**Search among crystals that contain ruthenium for a wanted density of states near the Fermi level**

The question was which of 10 crystals that contain ruthenium would give a density of states near the Fermi level of 0.746 states/eV per atom, with a tolerance of 0.020 states/eV per atom. Candidates were calculated one after the other with PBE in CP2K.

We started from the mean nearest-neighbour distance of the candidates, which earlier calculations had already provided, as given below.

| candidate | mean nearest-neighbour distance (Å) |
|---|---|
| PtRu3 (R-3m) | 2.6754 |
| Co3Ru3WMo (Pm) | 2.5895 |
| TaRu3 (Cu3Au type) | 2.7529 |
| ScZn2Ru (Heusler) | 2.7269 |
| RuRe (R-3m) | 2.7323 |
| RuSi2 (fluorite) | 2.4630 |
| CoRuWMo (Pmmm) | 2.6929 |
| TiRuSi2 (P4/mmm) | 2.6604 |
| IrRuSi2 (Pmn2_1) | 2.4438 |
| Co2RuMo (P4/mmm) | 2.5971 |

For crystals that contain ruthenium, earlier results had shown that the mean nearest-neighbour distance and the density of states near the Fermi level mostly rose together, with a larger mean nearest-neighbour distance giving a higher density of states near the Fermi level. We relied on this when choosing.

The first candidate was ScZn2Ru, whose density of states near the Fermi level came out at 1.085 states/eV per atom.

Because the last result was too high, Co3Ru3WMo, with a smaller mean nearest-neighbour distance of 2.5895 Å, was calculated next and gave 0.746 states/eV per atom.

This was the crystal we had been looking for, and the search ended there.